We want the biaxial strain in the (0001) plane at which AlGaIn2O6 (P-6m2) has a band gap of 1.61 eV, to within 0.01 eV. The runs below use PBE in VASP. For this question, the choice is limited to -1, 0, +1 and +2 %, since those are the only settings at which runs are possible.

At +2 %, the result is 1.45 eV. We began at the edge of the range of settings, and the value fell short. The search can only continue on the remaining side, and the next candidate is 0 %, giving 1.61 eV. That result is close enough to the target, and the search ends.